Using r2SCAN in the unnamed code, the density of 12 crystals of space group Cm is calculated one candidate at a time until one lies within 0.200 g/cm³ of 3.052 g/cm³. The following table lists the mean atomic mass of each candidate, which is already available.

```
candidate,mean atomic mass (u)
TiWO4,49.3
Al5Ga6InSb9As3,82.9
GaAlAs2,61.6
In4Ni5Cu2Ag2Pd3,88.4
GaAlP2,39.7
Si3GeSn2,65.7
Al2InB3As6,54.2
ScInO3,41.6
MgVPO6,22.5
GaAlN2,31.2
GaB5Sb5As,67.3
Sc2Nb2AgAu,96.8
```

Earlier results for crystals of space group Cm show that those with a higher mean atomic mass mostly have a higher density. This trend guides the choice of candidates.

1. We start with Al5Ga6InSb9As3, which gives 4.928 g/cm³.
2. This is too high, so a crystal with a lower mean atomic mass is next: GaAlAs2, with a mean atomic mass of 61.6 u. It gives 4.485 g/cm³.
3. Above the target, the search moves to a lower mean atomic mass and takes ScInO3 (41.6 u). This gives 5.478 g/cm³.
4. ScInO3 does not follow the expected trend: its result moved away from the target. Other factors besides the mean atomic mass matter, and further candidates are calculated. Being above the target, this calls for a lower mean atomic mass. MgVPO6, at 22.5 u, gives 3.174 g/cm³.

The crystal matches the target value 3.052 g/cm³ within the tolerance, which ends the search.